The aim is to find, among 10 films that contain selenium, one with an electron affinity of 2.698 eV within 0.060 eV. Candidates are calculated one at a time with r2SCAN+rVV10 in VASP. The structures used were those relaxed previously with r2SCAN, a separate method. The band gap of every candidate is known from previous calculations and is tabulated as follows.

```
candidate           crystal structure    film  band gap (eV)
GeSb2Te2Se2(10-11)               R-3m  10.6 Å           0.20
Mg2SeS(110)                    P4/mmm   5.3 Å           3.43
PbSe(110)                   rock salt  11.0 Å           0.26
GeSnTeSe(11-20)                   R3m   8.4 Å           0.93
Bi2SeO2(101)                   I4/mmm   3.7 Å           1.92
Cd5TeSe2S2(100)                 I-4m2   8.6 Å           1.50
CdSe(110)                 zinc blende   8.6 Å           1.74
HgSe(110)                 zinc blende   4.3 Å           1.35
ThSeO(100)                     P4/nmm   8.0 Å           2.15
Sn4PbSe5(100)                  I4/mmm   8.5 Å           0.96
```

Within films that contain selenium, earlier data show that crystals with a larger band gap mostly have a smaller electron affinity. This is used to direct the search.

Starting with GeSnTeSe(11-20), the result is 4.045 eV.

The result exceeds the target, so the search turns to a larger band gap. With Mg2SeS(110), whose band gap is 3.43 eV, the value is 2.536 eV.

The value lies below the target. The next candidate has a smaller band gap: ThSeO(100), at 2.15 eV, which gives 2.726 eV.

This crystal is the one sought, and the search ends here.